Which pressure gives VBiSe4 (Cm) a mean nearest-neighbour distance of 2.5414 Å? We accept any result within 0.0004 Å. To find out, we run PBE+D3(BJ) calculations in GPAW. Keep in mind that only a few settings are available. They are 0, 0.5, 1 and 2 GPa.

Our starting point is 0 GPa. There the calculation gives 2.5502 Å. The current value is too high. Here the physics helps, since pressure usually brings the atoms closer together. The next setting is therefore 1 GPa. It gives 2.5466 Å.

A straight line through the two latest points crosses the target at roughly 2.44 GPa. So we go to 2 GPa, the nearest setting. This gives 2.5414 Å. That is what we wanted. The target of 2.5414 Å is reached within the tolerance, and the search ends after three runs.

Every run we made so far appears in the table below. The runs are listed from first to last.

| pressure (GPa) | mean nearest-neighbour distance (Å) |
|---|---|
| 0 | 2.5502 |
| 1 | 2.5466 |
| 2 | 2.5414 |